## The formation energy of crystals of three elements: a search for a target value

The task is to find, among 12 crystals of three elements, a crystal with a formation energy of -0.9501 eV/atom, give or take 0.0800 eV/atom. Calculations with rev-vdW-DF2, carried out in VASP, are made for one candidate after another. We already have the mean atomic mass for all candidates, and it is listed below.

| candidate | structure | mean atomic mass (u) |
|---|---|---|
| TiPS3 | C2/m | 35.0 |
| Zr2GaC | P6_3/mmc | 66.0 |
| AlB5N6 | Amm2 | 13.8 |
| HfPt2Se6 | P-3m1 | 115.8 |
| Bi3SbS6 | Cm | 94.1 |
| MoAsBr | P-6m2 | 83.6 |
| CuSnO2 | Pm | 53.6 |
| SnPbTe2 | Pmn2_1 | 145.3 |
| W2S3O3 | Cmm2 | 64.0 |
| TiSbO3 | P4mm | 43.5 |
| Sn2Bi2Te5 | R3m | 143.7 |
| Y2Ge2O5 | P-3m1 | 44.8 |

In earlier results for crystals of three elements, a higher mean atomic mass has mostly been accompanied by a higher formation energy. We use this trend to decide which of the candidates to examine.

We start with Zr2GaC, for which the calculation gives -0.8108 eV/atom. Since the value lies above the target, we turn to a crystal with a lower mean atomic mass, namely CuSnO2 with 53.6 u, and obtain -0.9259 eV/atom. This is within the tolerance around the target of -0.9501 eV/atom, so the crystal sought has been found.